**Finding the strain along [110] under uniaxial stress that gives CuAgSn (I4/mmm) a chosen density**

Our question: at what strain along [110] under uniaxial stress does the density of CuAgSn (I4/mmm) reach 8.353 g/cm³, within 0.007 g/cm³? We answer it with PBE calculations in VASP 6.6.1. The available settings are -2.4, -1.2, 0, +1.2 and +2.4 %. No values in between can be computed here.

Run one, at +1.2 %, gives 8.398 g/cm³.

We are too high at the moment. Recall that stretching a crystal usually lowers its density. This points us to +2.4 %, which gives 8.357 g/cm³.

This is within the tolerance, and the search ends. In total we made two runs.